### Tuning the volume per atom of WSnSe2S2 (P3m1) by share of Se replaced by Te

The question was at which share of Se replaced by Te the volume per atom of WSnSe2S2 (P3m1) reached 22.4 Å³, within 0.2 Å³. I answered it with calculations using rVV10 in the unnamed plane-wave code. Only the settings 0, 25, 50, 75 and 100 % were available for runs, so I could not check anything in between.

My first run was at 75 %. It gave 24.9 Å³.

The value was above the target, but a single run gave no direction, so I tried 100 % as well. That gave 26.1 Å³.

Drawing a straight line through the last two results put the target at roughly 23 %, so I ran the closest available setting, 25 %. It gave 23.0 Å³.

The last two runs, joined by a straight line, pointed to about 10 %. The closest setting I could use was 0 %, and it gave 22.4 Å³.

Since that was close enough to 22.4 Å³, no further runs were needed.